# CdS (zinc blende): the biaxial strain in the (111) plane that gives a chosen volume per atom

The question here is the biaxial strain in the (111) plane at which the volume per atom of CdS (zinc blende) comes to 24.861 Å³, within 0.060 Å³. It is answered by calculations with Stillinger-Weber in LAMMPS. Calculations can be done at 0, +1, +2 and +3 % and at no other setting.

The first value, obtained at +3 %, is 25.956 Å³. It is known that stretching a crystal usually gives it more volume. With the current value too high, the search continues at +1 %, which yields 25.209 Å³. A straight line through the last two runs reaches the target at about +0.1 %. The nearest setting available is 0 %, which gives 24.833 Å³. This is within the tolerance, and the search ends.